Choosing among sheets that contain selenium by electron affinity

Which of 15 sheets that contain selenium has an electron affinity of 4.246 eV, to within 0.050 eV? The electron affinity is calculated for one candidate at a time, with LDA in GPAW 26.7.0. Each crystal structure was first relaxed with PBE+D3(BJ), and the calculations were then performed on the relaxed structures.

The table below lists the band gap of every candidate, taken from earlier calculations.

\begin{tabular}{lrr}
\hline
candidate & form & band gap (eV) \\
\hline
MoSe2 & 5 layers & 0.759 \\
BiSbTeSe2 & turned 180°, Se over Sb & 0.509 \\
Bi2Sb2Te5Se & 2 layers & 0.399 \\
HfPt2Se6 & single layer & 0.632 \\
GaInSeS & turned 180°, Se over Ga & 0.959 \\
GeSn2Se6 & 2 layers & 0.172 \\
Pt3Se4S2 & 2 layers & 0.306 \\
Sb2TeSe2 & 3 layers & 0.280 \\
HfSe2 & 2 layers & 0.390 \\
GeAsSe & 2 layers & 1.523 \\
As2Se3 & 3 layers & 0.940 \\
BiSb3Te4Se2 & 2 layers & 0.352 \\
Bi4Te4SeS & 2 layers & 0.531 \\
SbAsTe2Se & 2 layers & 0.483 \\
WSe2 & 2 layers & 1.244 \\
\hline
\end{tabular}

For sheets that contain selenium, previous calculations suggest that as the band gap rises, the electron affinity tends to fall. We choose the next candidate on that basis. Our first candidate, HfPt2Se6, gives 4.758 eV. Too high. A larger band gap should help, so As2Se3 is next, with a band gap of 0.940 eV. It gives 4.327 eV. A straight line through the last two results puts the target at a band gap of about 0.998 eV. Of the remaining candidates, GaInSeS comes nearest (0.959 eV), and it gives 4.923 eV. Contrary to the rule of thumb, GaInSeS takes us further from the target. Clearly the band gap does not decide everything, but we carry on. Since the value is too high, we try GeAsSe, whose band gap is larger at 1.523 eV. The result is 4.264 eV. That matches the target of 4.246 eV within the tolerance, and the search is complete after four runs.